The task was to find the strain along [001] under uniaxial stress that brought the volume per atom of ZrSi2GeSn2N8 (Pm) to 14.056 Å³, within 0.010 Å³. Calculations were done with PBE in VASP 6.6.1. The available runs covered -4.5, -3, -1.5 and 0 % and no other settings.

The first run, at 0 %, gave 14.139 Å³. Because stretching a crystal usually gives it more volume, and the value so far was too high, we moved to -1.5 %. It gave 14.052 Å³.

That result lay close enough to the target of 14.056 Å³, so no further runs were made. Interpolating between runs, exactly 14.056 Å³ would have been reached at about -1.43 %.